At what biaxial strain in the (001) plane does the isotopically pure lattice thermal conductivity at 300 K of LaSF (P4/nmm) reach 3.5 W/(m K), to within 0.2 W/(m K)? In this example we answer that question with PBEsol calculations in VASP. Each calculation has to use one of the settings listed here: -1.5, 0, +1.5 and +3 %.

Our first calculation is at 0 %. The result is 4.8 W/(m K). This is above the target. To see which way to move, we need a second run, so we try +3 % and get 3.2 W/(m K). Since the target falls between the values at 0 % and +3 %, the next run is at +1.5 %, in between. This gives 4.0 W/(m K). No setting meets the tolerance. The target of 3.5 W/(m K) falls between the results for +1.5 % and +3 %, which are next to each other in the list of settings. Of these, +3 % comes closest, giving 3.2 W/(m K). Drawing a straight line between the two results suggests the target would be reached at roughly +2.4 %.